Goal: a mean nearest-neighbour distance of 1.942 Å for VCrO3 (R3c), within 0.001 Å, by adjusting the biaxial strain in the (0001) plane. Calculations: PBEsol, the unnamed code. Runs are possible at -0.5, 0, +0.5 and +1 % and at no other settings.

I began with 0 % and got 1.937 Å.

The result so far is too low. Since stretching a crystal usually moves its atoms apart, I moved to +1 %, which gives 1.943 Å. That is within the tolerance, so the search ends here.